Searching crystals that contain scandium for a target band gap

Which of 14 crystals that contain scandium reaches a band gap of 4.07 eV within 0.20 eV? I address this with rSCAN calculations in VASP 6.6.1, one candidate after another. All structures were relaxed with PBE prior to the calculations reported here. The following table lists the mean atomic mass of all candidates, which is known beforehand.

| candidate | structure | mean atomic mass (u) |
|---|---|---|
| YSc2In2N5 | R3m | 47.8 |
| Li2ScTaIr4 | R-3m | 126.1 |
| ScInO3 | R3c | 41.6 |
| LaY2ScO6 | Cm | 45.8 |
| ScTaMo4 | F-43m | 101.6 |
| NaScO2 | I4_1/amd | 25.0 |
| Sc2CO | R3m | 29.5 |
| ScGaN2 | P-3m1 | 35.7 |
| YScO3 | P2/m | 36.4 |
| ScFeBi2O6 | R3 | 61.5 |
| ScTaFe3Pt3 | P-4m2 | 122.3 |
| YSc2Al2InN6 | C2 | 36.0 |
| Li2ScTaRh4 | R-3m | 81.4 |
| ScGaInN3 | I4mm | 45.3 |

Among crystals that contain scandium, a higher mean atomic mass has mostly gone with a smaller band gap in earlier results, and I rely on this to choose among the candidates.

A first calculation for ScTaFe3Pt3 yields 0.00 eV. The value lies below the target, so I select Sc2CO, with a lower mean atomic mass of 29.5 u. I find 1.32 eV. Too low. A crystal with a lower mean atomic mass comes next, namely NaScO2 at 25.0 u, which gives 4.01 eV. I therefore take this crystal as the one I was looking for, since its result meets the target within the tolerance. In total I made three runs.